**Tuning the in-plane stress of Ga3AlN4 (P3m1) by biaxial strain in the (10-10) plane**

I want to know at what biaxial strain in the (10-10) plane the in-plane stress of Ga3AlN4 (P3m1) comes to -4.81 GPa, within 0.90 GPa, and I determine this from PBEsol calculations run in VASP. My runs are limited to -2.4, -1.2, +1.2 and +2.4 %.

My first setting was +1.2 %, which gives 4.59 GPa. Status: the value is too high. From physics, more stretching needs more tensile stress. I therefore ran -2.4 % next, which returned -9.84 GPa. A straight line through the last two runs reaches the target at about -1.1 %. The nearest available setting is -1.2 %, which gives -4.80 GPa. The result is within tolerance of the target, so no further runs are needed. Total: three runs.